**Finding the pressure that gives ZrTi4N5 (Immm) a chosen lattice parameter b**

The question now is at which pressure the lattice parameter b of ZrTi4N5 (Immm) reaches 4.2664 Å, to within 0.0010 Å. I answer it with PBEsol calculations in Quantum ESPRESSO. For this question I work with the settings 0, 1.5, 3 and 6 GPa only, because those are the ones at which a run can be done.

Starting at 0 GPa, I find 4.2942 Å. I have a value that is too high. Because pressure usually shortens the lattice parameters, the next setting to try is 1.5 GPa, and it yields 4.2872 Å.

From a straight line through the two latest points I estimate about 6.0 GPa. So I run at 6 GPa, the nearest setting available, and find 4.2662 Å. So the target is met at 6 GPa, with 4.2662 Å, after three runs.